## Strain along [001] under uniaxial stress required for a target effective hole mass in TiO2 (Pbcn)

At which strain along [001] under uniaxial stress does the effective hole mass of TiO2 (Pbcn) come to 1.436 mₑ, within 0.006 mₑ? Calculations with LDA in VASP answer this. The available settings are limited to -1, -0.5, 0, +0.5 and +1 %, and no runs are possible between or beyond them.

The search begins at +1 %. The result is 1.380 mₑ. The starting setting sat at the edge of what is available, and the value it produced is too low. That leaves only settings on one side. Running +0.5 % next gives 1.417 mₑ. That step was in the right direction but too short. We go further, to −0.5 %, which gives 1.455 mₑ. The straight line through the last two points crosses the target at about 0.00 %. Running at 0 %, the closest available setting, gives 1.436 mₑ. The value falls within the tolerance of the target, which completes the search in four runs.